# Screening films with (10-10) faces that contain chlorine by band gap

Among 8 films with (10-10) faces that contain chlorine, the aim is to find one with a band gap of 1.383 eV, within 0.100 eV, by calculating the band gap with PBEsol in VASP 6.6.1 for one candidate after another. The table below summarises the mean nearest-neighbour distance of the candidates, known from earlier calculations.

| candidate | crystal structure | film | mean nearest-neighbour distance (Å) |
|---|---|---|---|
| AgCl(10-10) | wurtzite | 7.3 Å | 2.478 |
| CsMgCl3(10-10) | P6_3/mmc | 6.2 Å | 2.673 |
| Ba3Cl5F(10-10) | – | 14 Å, F at the surface | 2.954 |
| Ba3ICl5(10-10) | – | 14 Å, I at the surface | 3.088 |
| Ti2NCl(10-10) | P-3m1 | 7.9 Å | 2.136 |
| LiAgCl2(10-10) | R-3m | 4.3 Å | 2.431 |
| BaCl2(10-10) | – | 14 Å, Cl at the surface | 3.052 |
| Ba3BrCl5(10-10) | – | 14 Å, Br at the surface | 3.068 |

Earlier results for films with (10-10) faces that contain chlorine show that those with a larger mean nearest-neighbour distance mostly have a larger band gap, which guides the choice among these candidates. First comes Ba3BrCl5(10-10), with a band gap of 4.366 eV. Too high a result calls for a smaller mean nearest-neighbour distance, and AgCl(10-10), with 2.478 Å, gives 1.404 eV. The crystal thus meets the target within the tolerance, and the search ended.